## Locating the biaxial strain in its plane at which In2SeS (single layer) attains a target band gap

At which biaxial strain in its plane does the band gap of In2SeS (single layer) come to 1.54 eV, within 0.03 eV? This question is addressed by PBEsol calculations performed with VASP. No settings other than -1.2, 0, +1.2 and +2.4 % were included in the calculations.

The first calculation, at −1.2 %, gives 1.89 eV. The starting setting lay at the end of the available range and produced a value that was too high. Only settings on one side are thus admissible, and 0 %, tested next, gives 1.75 eV. Moving further in the same direction, to +1.2 %, is required, as the last step did not go far enough. The result is 1.54 eV. As this matches 1.54 eV within the tolerance, the procedure is complete after three runs.